The task: find the share of Co replaced by Pd at which Co4Ag5Sn3 (P3m1) has a volume per atom of 17.33 Å³, to within 0.08 Å³. Each run is a MACE-MPA-0 calculation in MACE. The choice is limited to 0, 25, 50, 75 and 100 %, the only settings at which runs can be made.

The first run, at 25 %, gives 16.96 Å³. We are too low, and a single run says nothing about the direction. So we also run at 0 %, which gives 16.45 Å³. Draw a straight line through the last two results: it hits the target near 43 %. The nearest setting we can use is 50 %, and it gives 17.38 Å³. That is close enough to the target of 17.33 Å³, and we are done after three runs.